**Finding a target band gap among crystals of space group Fd-3m**

Among 9 crystals of space group Fd-3m, I searched for the one whose band gap is 3.9 eV, with a tolerance of 0.2 eV. I calculated the band gap for each candidate in turn using WC in Quantum ESPRESSO 7.5. For each candidate, the mean nearest-neighbour distance is known from earlier calculations, as shown in the following table.

| candidate | mean nearest-neighbour distance (Å) |
|---|---|
| CsAlO2 | 2.1610 |
| Ge3N4 | 1.9288 |
| Pd | 2.6931 |
| Sn3N4 | 2.1319 |
| Hf3N4 | 2.1037 |
| Si3N4 | 1.8102 |
| MgAl | 2.9168 |
| CO2 | 1.3668 |
| Ir | 2.6753 |

My choice was guided by a trend in earlier results for crystals of space group Fd-3m: those with a larger mean nearest-neighbour distance mostly have a smaller band gap.

My first calculation was for Sn3N4, with a result of 0.3 eV. Since the result was below the target, I moved to a smaller mean nearest-neighbour distance and tried CO2 (1.3668 Å), which gave 4.0 eV. That meets the target of 3.9 eV within the tolerance, so this is the crystal I wanted, found after two runs.